Finding the biaxial strain in the (111) plane that gives KSrHfBiO6 (F-43m) a target band gap

The task is to find the biaxial strain in the (111) plane that gives KSrHfBiO6 (F-43m) a band gap of 0.826 eV, to within 0.020 eV. The runs use vdW-DF-cx in SIESTA. All structures were taken after a relaxation with PBE. Calculations are available only at the following settings: -1.5, -0.75, 0, +0.75 and +1.5 %.

Starting at 0 %, the run gives 1.019 eV.

The result exceeds the target. A second run at -0.75 %, needed to find the direction, yields 1.093 eV.

The linear estimate from the last two runs is about +1.96 %. We take +1.5 %, the nearest setting available, and obtain 0.826 eV.

Here the result meets the tolerance, and the search ends.